The electron affinity of 12 single layers that contain sulfur is computed candidate by candidate at the r2SCAN level in VASP until a value of 5.10 eV within 0.07 eV is obtained. The crystal structures were not relaxed in these calculations but taken from a prior relaxation with PBE. The band gap of each candidate, as known from earlier calculations, is listed in the following table.

| candidate | band gap (eV) |
|---|---|
| P2Te2S | 0.804 |
| As4Se5S | 2.110 |
| Hf3TeSe4S | 0.791 |
| Hf2Se3S | 1.068 |
| Ti2Se3S | 0.789 |
| In3Se2S | 1.884 |
| NbReS4 | 1.298 |
| GeSnS4 | 1.254 |
| Ga3Se2S | 2.407 |
| Hf2SeS3 | 1.283 |
| NiPS3 | 0.833 |
| Al3Se2S | 2.334 |

Earlier results for single layers that contain sulfur show that a larger band gap mostly goes with a smaller electron affinity, and this trend is used to guide the choice of candidates. Ti2Se3S is calculated first and gives 5.70 eV. The value exceeds the target, so a candidate with a larger band gap is chosen. For Hf2SeS3 (1.283 eV), 5.06 eV is obtained. This crystal is therefore the one sought, and the search was ended after two runs.